Among 11 crystals of space group Pm-3m, the crystal with a Debye temperature of 275.5 K, within 10.0 K, was searched for by calculating candidates individually with PET-OMat-S+D3(BJ) in UPET.

The mean nearest-neighbour distance of each candidate, as obtained in earlier calculations, appears in the table below.

\begin{tabular}{lr}
\hline
candidate & mean nearest-neighbour distance (Å) \\
\hline
K8SeS3 & 3.1990 \\
Sr4SeS3 & 3.0250 \\
Sr3AsCl3 & 3.0251 \\
Sr3SbCl3 & 3.1216 \\
Sr4Se3S & 3.0835 \\
Ca3BiCl3 & 2.9851 \\
La3LuN4 & 2.5756 \\
K8Se3S & 3.2340 \\
LaLu3N4 & 2.4376 \\
Mg3ZnO4 & 2.1182 \\
Sr3NCl3 & 2.8464 \\
\hline
\end{tabular}

Earlier data for crystals of space group Pm-3m suggest that the mean nearest-neighbour distance and the Debye temperature vary in opposite directions: where the mean nearest-neighbour distance is larger, the Debye temperature is mostly lower. The choice of candidates followed this pattern.

K8Se3S was calculated first, with a Debye temperature of 177.9 K. The result lies below the target. The next candidate, Sr3AsCl3, has a smaller mean nearest-neighbour distance (3.0251 Å) and gave 271.6 K. This crystal thus satisfies the target of 275.5 K and concludes the search.